This search looks for a crystal with a band gap of 1.199 eV, within 0.100 eV, among 8 crystals of space group P3_121. Each candidate is calculated separately with PBEsol as implemented in SIESTA. The calculations used structures previously relaxed with PBE. The mean atomic mass of each candidate is already known and is listed below.

| candidate | mean atomic mass (u) |
|---|---|
| AlBiO4 | 50 |
| AlPO4 | 20 |
| GaAsO4 | 35 |
| GaPO4 | 27 |
| GaSbO4 | 43 |
| GaBiO4 | 57 |
| AlAsO4 | 28 |
| AlSbO4 | 35 |

Earlier results for crystals of space group P3_121 show that those with a higher mean atomic mass mostly have a smaller band gap. This guides the choice of candidates.

1. AlPO4 is calculated first. Its band gap is 5.437 eV.
2. With the value too high, the next choice is AlBiO4, whose mean atomic mass of 50 u is higher. The calculation gives 1.178 eV.

With this result the target of 1.199 eV is met within the tolerance, and the search among the crystals ends here.